**Candidates among crystals that contain iron with a prescribed elastic constant C44**

We sought, among 13 crystals that contain iron, one with an elastic constant C44 of 27 GPa, within 4 GPa. The elastic constant C44 was calculated for one candidate at a time, using SevenNet-0 in SevenNet 0.13.0.

Earlier calculations provide the volume per atom for every candidate, as given below.

\begin{tabular}{lrr}
\hline
candidate & structure & volume per atom (Å³) \\
\hline
FeCo2Ni & P4mm & 10.8 \\
Fe2Co3Ni3 & P4mm & 11.0 \\
VFeC & P3m1 & 10.3 \\
FePd & R-3m & 13.8 \\
Li2Fe2AsP & P4mm & 14.5 \\
LaFe2BiO6 & R3 & 12.7 \\
YFeNiPt3 & P-6m2 & 17.0 \\
Fe13Si3 & Pm-3m & 11.2 \\
BaCaFeH6 & F-43m & 11.9 \\
Fe2Co3Ni3 & P-4m2 & 11.1 \\
GaFeSb2O6 & R3 & 13.1 \\
Fe2Co3Pd3 & R-3m & 13.0 \\
BaFe2AsP & I4mm & 19.1 \\
\hline
\end{tabular}

Earlier results for crystals that contain iron show that those with a larger volume per atom mostly have a lower elastic constant C44, and this trend guided the choice of candidates.

1. For Fe13Si3, the first candidate, the calculated elastic constant C44 is 108 GPa.
2. Next, BaFe2AsP was chosen for its larger volume per atom of 19.1 Å³, since the previous value was too high. It yields 25 GPa.

The search among crystals stopped here, with the sought crystal identified after two runs.